## The elastic constant C44 of crystals that contain sulfur and the choice of a candidate

Calculations with PBEsol in CP2K are made for one candidate after another, to find which of 12 crystals that contain sulfur has an elastic constant C44 of 33.42 GPa within 1.00 GPa.

For each candidate, previous calculations provide the formation energy, as shown below.

| candidate | structure | formation energy (eV/atom) |
|---|---|---|
| Cd3TeSeS | P3m1 | -0.476 |
| Hf2P2S | P-3m1 | -0.935 |
| HfSiS4 | I4_1/amd | -1.079 |
| SnPbSeS | R3m | -0.523 |
| ZnPbS2 | R-3m | -0.494 |
| TaNbS8 | P422 | -0.706 |
| GeSnTeS | R3m | -0.298 |
| PtS | P4_2/mmc | -0.417 |
| Y4PS3 | Pm-3m | -2.111 |
| GeSnS2 | P4/mmm | -0.359 |
| Al2CS | R3m | -0.450 |
| PdS | P4_2/mmc | -0.395 |

Among crystals that contain sulfur, a higher formation energy has in earlier results mostly gone with a lower elastic constant C44. The search makes use of this.

The first candidate is Al2CS, whose elastic constant C44 comes out as 43.77 GPa.

The result exceeds the target, so the search turns to a higher formation energy. With GeSnTeS, whose formation energy is -0.298 eV/atom, the value is 33.60 GPa.

This matches the target of 33.42 GPa within the tolerance, so the search is complete.